The task was to find, among 11 crystals that contain caesium, one whose band gap was 3.116 eV within 0.100 eV. Candidates were calculated one at a time with HSE06@PBE in GPAW 26.7.0. Structural relaxation had been done separately, with r2SCAN.

The known mean atomic mass of all candidates is given below.

```
candidate    structure  mean atomic mass (u)
Cs6IClO2         P-6m2                    99
CsPt2Se3          R-3m                   127
CsKH2F4           I422                    31
Cs3P2Br4Cl5         P1                    68
CsGaS2            C2/c                    67
CsCdHCO3         P-6m2                    44
Cs3SbAsI9         P3m1                   124
CsKPbH6O6           R3                    32
Cs2O              Pnma                    94
Cs2ZrCl6         Fm-3m                    63
CsLaS2            R-3m                    84
```

Earlier results for crystals that contain caesium showed that those with a higher mean atomic mass mostly had a smaller band gap, and this guided the choice. The first candidate was CsLaS2, with a band gap of 3.358 eV. To bring the value down, we picked Cs2O, with a higher mean atomic mass of 94 u, and obtained 3.078 eV. Cs2O met the target with 3.078 eV, after two runs.